# GeTe (R3m) with the biaxial strain in the (0001) plane varied to match a required mean nearest-neighbour distance

Task: find the biaxial strain in the (0001) plane that gave GeTe (R3m) a mean nearest-neighbour distance of 2.820 Å, to within 0.003 Å. The calculations were done with PBEsol in VASP 6.6.1. The available settings were -2, -1, 0, +1 and +2 %, and no calculations were made between or beyond them.

The first run, at +2 %, gave 2.863 Å. At this stage the value was too high. It is known that stretching a crystal usually moves its atoms apart. The search therefore continued with 0 %, and the result was 2.833 Å. The linear estimate from the last two runs was about -0.9 %. The closest setting available was -1 %, and it gave 2.819 Å. The value was within the tolerance of the target, which ended the search.

All runs from this exercise are collected in the following table in the order in which they were made.

| strain (%) | mean nearest-neighbour distance (Å) |
|---|---|
| 2 | 2.863 |
| 0 | 2.833 |
| -1 | 2.819 |